**Lattice parameter b of Lu4PdGe8 (Pmm2) as a function of pressure**

This section describes a search for the pressure that brings the lattice parameter b of Lu4PdGe8 (Pmm2) to 3.9450 Å, within a tolerance of 0.0050 Å. All runs used CHGNet 0.3.0 in the chgnet package. Runs could be performed only at 0, 2.5, 5 and 10 GPa.

A first run at 0 GPa gives 3.9771 Å. Our value is too high. We know that pressure usually shortens the lattice parameters, so the next setting to try is 2.5 GPa, and it yields 3.9474 Å. The result falls within the tolerance, which completes the search after two runs.